### Searching crystals of space group Pmmm for a chosen density

We have 8 crystals of space group Pmmm and want one with a density of 11.92 g/cm³, within 0.40 g/cm³. The density is calculated for one candidate at a time, with r2SCAN+SOC using the unnamed plane-wave code. The table below gives the known mean atomic mass of each candidate.

| candidate | mean atomic mass (u) |
|---|---|
| Ta3MoC4 | 86 |
| KAgPdBr4 | 82 |
| Al5Ir | 55 |
| AlIrWMo | 125 |
| ZrTa3C4 | 85 |
| Al5Ag | 40 |
| TiTa3C4 | 80 |
| HfTa3C4 | 96 |

The choice is guided by earlier results for crystals of space group Pmmm. In these, a higher mean atomic mass mostly comes with a higher density.

We begin with KAgPdBr4. Its density comes out as 4.55 g/cm³.

As the value falls short of the target, a crystal with a higher mean atomic mass is chosen next. This is AlIrWMo, at 125 u, and the result is 13.97 g/cm³.

Too high. Ta3MoC4, with a lower mean atomic mass of 86 u, comes next. It yields 13.05 g/cm³.

This is above the target. A lower mean atomic mass should help. ZrTa3C4 has a mean atomic mass of 85 u, and its result is 12.30 g/cm³.

Since the result lies within the tolerance of the target, this is the crystal we were searching for.